Aim: find the biaxial strain in the (001) plane at which GaIn3Te4 (I422) has a density of 6.712 g/cm³ (tolerance 0.010 g/cm³). Method: LDA, run in VASP. Only 0, +0.75, +1.5 and +2.25 % can be run, and nothing else is available.

Run 1, at +1.5 %, gives 6.575 g/cm³. The result is too low, and stretching a crystal usually lowers its density. Moved to +0.75 % accordingly, which gives 6.647 g/cm³. A straight line through the last two runs reaches the target at about +0.07 %. Nearest available setting is 0 %, which gives 6.717 g/cm³. This is close enough to 6.712 g/cm³, so the search ends here, after three runs.

Each of the runs above appears in the following table, in chronological order.

| strain (%) | density (g/cm³) |
|---|---|
| 1.5 | 6.575 |
| 0.75 | 6.647 |
| 0 | 6.717 |